For WMoN2 (Pnnm), the question was at which biaxial strain in the (001) plane its in-plane stress would equal 5.13 GPa, within 1.00 GPa. It was answered with PET-OMat-S calculations run in UPET. Runs were possible only at -1.6, -0.8, +0.8 and +1.6 %.

A first run was made at -1.6 %, giving -10.86 GPa.

The last value was too low. The next setting, -0.8 %, was taken from the side indicated by the fact that more stretching needs more tensile stress, and the run gave -5.59 GPa.

A straight line through the last two runs reached the target at about +0.83 %. The nearest available setting was +0.8 %, which gave 5.57 GPa.

Since this lay within the tolerance, the search was complete.